The band gap of GeSn2N4 (Pm) depends on the pressure. Using r2SCAN in the unnamed code, we search for the setting that brings it to 1.02 eV, within 0.01 eV. The calculations use structures that had previously been relaxed with PBEsol. The setup permits calculations at 0, 2, 4 and 6 GPa, and no other values can be chosen.

The first run, at 4 GPa, gives 0.98 eV. This is too low. Since a single run does not show in which direction to proceed, a second run is made at 2 GPa. It gives 0.95 eV. A straight line through the last two runs reaches the target at about 6.7 GPa. The nearest available setting is 6 GPa, which gives 1.02 eV. This agrees with the target of 1.02 eV within the tolerance, which concludes the search after three runs.